The aim is to find the pressure at which Cu3Au (Cu3Au type) attains a change in volume per atom of -5.74 % (tolerance 0.40 %). Calculations with MACE-MPA-0 in MACE are used to answer this. The runs were restricted to 4, 8, 12 and 16 GPa, and no other settings can be evaluated.

The first run, at 16 GPa, gives -8.79 %.
An extreme setting was used for the first run, and the resulting value fell short of the target. The remaining settings all lie on one side of it. Of these, 12 GPa came next and gave -7.01 %.
A straight line through the last two runs reaches the target at about 9.1 GPa. The nearest available setting, 8 GPa, gives -5.00 %.
The results for the adjacent settings 8 GPa and 12 GPa enclose the target of -5.74 %, yet both lie outside the tolerance. The search thus ends without a match. The better of the two is 8 GPa, at -5.00 %. Linear interpolation between the results indicates a crossing at about 9.5 GPa.